Among 12 crystals of space group Pm, we looked for one with a density of 6.408 g/cm³, within 0.200 g/cm³. The density was calculated with PW91 in SIESTA, candidate by candidate.

For each candidate, the mean atomic mass was known in advance. The table gives it.

| candidate | mean atomic mass (u) |
|---|---|
| NiPt3Si3Ge | 100 |
| BeCd2HgSe4 | 94 |
| Ni2Pd2Si3Ge | 61 |
| Pt2Te3Se | 142 |
| Co3NiSi3Ge | 49 |
| ZrCoNi2Si4 | 47 |
| TiNi2IrSi4 | 59 |
| ScAl2GaN4 | 28 |
| Cd2Hg2Te3S | 130 |
| Cs2SnPbBr3Cl3 | 94 |
| KScHfSnO6 | 48 |
| ZnHgSeSO8 | 42 |

Among crystals of space group Pm, a higher mean atomic mass had mostly gone with a higher density in earlier results. We used this to choose.

The first candidate was NiPt3Si3Ge. Its density came out as 10.916 g/cm³. Above the target. A crystal with a lower mean atomic mass was needed. We took ScAl2GaN4 (28 u), which gave 3.902 g/cm³. That was too low. So a crystal with a higher mean atomic mass came next: TiNi2IrSi4, with 59 u. It gave 7.394 g/cm³. From the last two results, a straight line pointed to a mean atomic mass near 50 u. We took Co3NiSi3Ge, whose mean atomic mass was 49 u. It gave 6.584 g/cm³. With 6.584 g/cm³, Co3NiSi3Ge was close enough to 6.408 g/cm³. The search used four runs.